On the thickness of a film with (001) faces needed for a given ionisation energy in YN (rock salt)

To find the thickness of a film with (001) faces that brings the ionisation energy of YN (rock salt) to 3.171 eV within 0.002 eV, runs with PBE in VASP are made at several settings. Runs could be performed at 4.9, 7.4, 9.8 and 12.3 Å and at no other settings.

A first calculation at 9.8 Å gives 3.178 eV. Too high as it stands, the result leaves the direction open, so the next run is placed at 12.3 Å. It gives 3.217 eV. Going the other way to 4.9 Å gives 2.918 eV, since the last step led away from the target. Since the results at 4.9 Å and 9.8 Å bracket the target, 7.4 Å, which lies between them, comes next and gives 3.172 eV. The result falls within the tolerance, which concluded the search.